The task is to find the pressure at which the volume per atom of ZrNb3Al2C2 (P3m1) reaches 14.613 Å³, within 0.020 Å³. This is determined by calculations with PBEsol in GPAW. Permitted settings for the runs: 0, 1.5, 3 and 6 GPa.

The first run, at 0 GPa, gives 14.871 Å³.
Given that the present value is too high and that pressure lowers the volume per atom, the appropriate next setting is 1.5 GPa. It gives 14.742 Å³.
The linear estimate is 3.0 GPa. The next run is therefore at 3 GPa, and it gives 14.619 Å³.
At 3 GPa, the value of 14.619 Å³ meets the target. No further runs are needed.